### Search for a prescribed formation energy among crystals that contain niobium

PBEsol calculations in VASP, one candidate at a time, are used to find which of 15 crystals that contain niobium reaches a formation energy of -2.129 eV/atom within 0.100 eV/atom.

Earlier calculations give the mean nearest-neighbour distance of each candidate:

| candidate | structure | mean nearest-neighbour distance (Å) |
|---|---|---|
| NbAg | CsCl type | 2.82 |
| NbMoSiC | R3m | 2.26 |
| TaNbAl4Ni2 | Cm | 2.65 |
| Cs3TaNb2O9 | P4mm | 2.11 |
| NbMo3O8 | C2/m | 1.97 |
| HfNb2Mo3N6 | P-6m2 | 2.16 |
| NbPtMo2 | P4/mmm | 2.75 |
| TaNbO4F2 | P4/mmm | 1.95 |
| Nb2GeSnO8 | Cmm2 | 2.00 |
| TaNb3C4 | Imm2 | 2.25 |
| TiNbCu2 | Pmmm | 2.65 |
| NbGe2B | P3m1 | 2.29 |
| Nb3Sb | Pm-3n | 2.69 |
| NbWSi4 | P2_1/m | 2.63 |
| TaNbCo8Mo2 | P3m1 | 2.43 |

For crystals that contain niobium, earlier results link a larger mean nearest-neighbour distance mostly to a higher formation energy. This guides the selection. For NbMoSiC, the first candidate, the formation energy is -0.309 eV/atom. The value is too high. TaNbO4F2, with a smaller mean nearest-neighbour distance (1.95 Å), gives -2.859 eV/atom. From a straight line through the last two points, the target lies at a mean nearest-neighbour distance near 2.04 Å. We calculate Nb2GeSnO8 (2.00 Å) and obtain -2.175 eV/atom. After three runs, Nb2GeSnO8 gives -2.175 eV/atom and meets the target.